The question was which of 13 crystals of space group R-3m that contain oxygen has a minimum direct gap of 1.79 eV, within 0.20 eV. We calculated the minimum direct gap for one candidate at a time with HSE06@PBE in GPAW 26.7.0. The crystal structures had been relaxed with PBE before these calculations.

The candidates and their already known mean atomic masses were as follows.

```
candidate,mean atomic mass (u)
BaHgO2,92
Rb2Sn2O3,65
AlAgO2,42
GaIn3Cd2O8,55
NaAlO2,20
NaYO2,36
KBiO2,70
LiAlO2,16
KYO2,40
SrCaO2,40
LaAgO2,70
Na2Sn2O3,47
KLi6BiO6,28
```

Among crystals of space group R-3m that contain oxygen, a higher mean atomic mass had mostly gone with a smaller minimum direct gap in earlier results, and we chose candidates accordingly.

The first candidate was Na2Sn2O3, and its minimum direct gap came out as 2.17 eV. Since the result was too high, we chose GaIn3Cd2O8, with a higher mean atomic mass (55 u). Its result was 2.37 eV. Against the rule of thumb, GaIn3Cd2O8 took the result further from the target. The mean atomic mass alone did not decide it, and we continued. Since the result was too high, we chose Rb2Sn2O3, with a higher mean atomic mass (65 u). Its result was 1.89 eV. The result was within the tolerance, and the search ended with this crystal.